Which of 12 crystals of three elements has a minimum direct gap of 2.4 eV, within 0.1 eV? To answer this, candidates are calculated one after another using B3LYP in VASP 6.6.1. Note on method: the structures were relaxed with rev-vdW-DF2 ahead of, and independently of, the calculations reported here.

The search is guided by the mean atomic mass, which is already known for all candidates:

| candidate | mean atomic mass (u) |
|---|---|
| ZnSnO2 (C2/m) | 54 |
| VBO4 (Cmmm) | 21 |
| Sc2Ge2S5 (P-3m1) | 44 |
| NbBO4 (Cmmm) | 28 |
| Sb4Te3S3 (Cm) | 97 |
| ZnSnS2 (R-3m) | 62 |
| ZnSnO2 (P4mm) | 54 |
| ZnSnS2 (P-6m2) | 62 |
| MgSnS2 (P-6m2) | 52 |
| As4Te3S3 (Cm) | 78 |
| Sc4Te3S3 (Cm) | 66 |
| HgSnS2 (P-6m2) | 96 |

For crystals of three elements, previous results indicate that the minimum direct gap is mostly smaller where the mean atomic mass is higher, and the search makes use of this.

Starting with Sb4Te3S3 gives a minimum direct gap of 1.2 eV. Since the result is below the target, ZnSnO2 (C2/m) is chosen next for its lower mean atomic mass of 54 u. Its result is 2.4 eV. This meets the target of 2.4 eV to within tolerance, and the search among the crystals ends.